### Screening crystals that contain aluminium for a target effective electron mass

The question here is which of 10 crystals that contain aluminium has an effective electron mass of 0.559 mₑ, within 0.020 mₑ. The effective electron mass is calculated one candidate at a time with optB86b-vdW in VASP 6.6.1. Before these calculations, all structures were relaxed with r2SCAN.

Earlier calculations provide the minimum direct gap for every candidate, as summarised below.

| candidate | structure | minimum direct gap (eV) |
|---|---|---|
| Al3In2As3P2 | R3m | 0.90 |
| MgAl2SnO6 | R32 | 1.73 |
| BaHfAl2O6 | P4/mmm | 2.55 |
| AlIn2As2P | Imm2 | 0.50 |
| ZnAlGaSe4 | I-4 | 1.93 |
| Sc3AlN4 | Pm | 1.64 |
| AlIn3N4 | Pm | 0.39 |
| Y3AlN4 | Pm | 1.80 |
| Al2BAsP2 | I-4m2 | 0.88 |
| Ga3AlN4 | Pm | 2.45 |

Since earlier results for crystals that contain aluminium show that a larger minimum direct gap mostly goes with a larger effective electron mass, the minimum direct gap serves as a guide in this search.

A first calculation, for Y3AlN4, yields 0.343 mₑ. This is too low, so a crystal with a larger minimum direct gap is next: BaHfAl2O6, whose minimum direct gap is 2.55 eV. It gives 0.555 mₑ. The search is complete after two runs, with this crystal as the result.